### Which of the crystals that contain tungsten reaches the wanted formation energy

Target: a formation energy of -0.3862 eV/atom ± 0.0200 eV/atom, among 12 crystals that contain tungsten. Each formation energy is calculated individually with rev-vdW-DF2 in VASP. For each candidate, the mean nearest-neighbour distance is already known from previous calculations:

```
candidate	mean nearest-neighbour distance (Å)
WMoTe2Se2 (P3m1)	2.613
W2Sn2Te3S5 (P3m1)	2.712
TaW3Se3S5 (Cm)	2.454
WSnSe4 (P-6m2)	2.658
WMoTe4 (Cm)	2.733
WMo3S12 (P4)	2.186
WGeSe4 (P2/m)	2.546
PtWTe4 (P2/m)	2.718
WMo2SnTe8 (P3m1)	2.837
NbW3Se8 (P-6m2)	2.561
W4Se7S (Cm)	2.501
W4Te3Se4S (Pm)	2.560
```

Earlier results for crystals that contain tungsten show that those with a larger mean nearest-neighbour distance mostly have a higher formation energy. This guides the choice of the next candidate.

1. First, WMo2SnTe8 is calculated, giving a formation energy of -0.1112 eV/atom.
2. That is too high, so a crystal with a smaller mean nearest-neighbour distance comes next: WSnSe4, with a mean nearest-neighbour distance of 2.658 Å. It gives -0.2118 eV/atom.
3. Above the target, so the search turns to a smaller mean nearest-neighbour distance. W4Te3Se4S, at 2.560 Å, yields -0.4001 eV/atom.

This crystal matches the target of -0.3862 eV/atom, and the search ends after three runs.